Search over strain along [001] under uniaxial stress for a target transverse strain in KSi2BO6 (P2_12_12_1)

For KSi2BO6 (P2_12_12_1), the strain along [001] under uniaxial stress is adjusted until the transverse strain comes to -0.39 %, within 0.05 %. The transverse strain is calculated with PET-OMat-S+D3(BJ) in UPET 0.3.1. Runs are available only at -3, -1.5, +1.5 and +3 %.

The search starts at +3 %. The result is -0.53 %. So far the result is too low. Because a crystal that is stretched in one direction usually shrinks across it, the search moved to -1.5 %. That run gave 0.29 %.

The target lies between the results at -1.5 % and +3 %. The next run is at +1.5 %, between them. It gives -0.27 %. The settings +1.5 % and +3 % are neighbours. The target of -0.39 % lies between their results. Neither result is within the tolerance. The closer one is +1.5 %, with -0.27 %. A straight line between the two results reaches the target at about +2.2 %.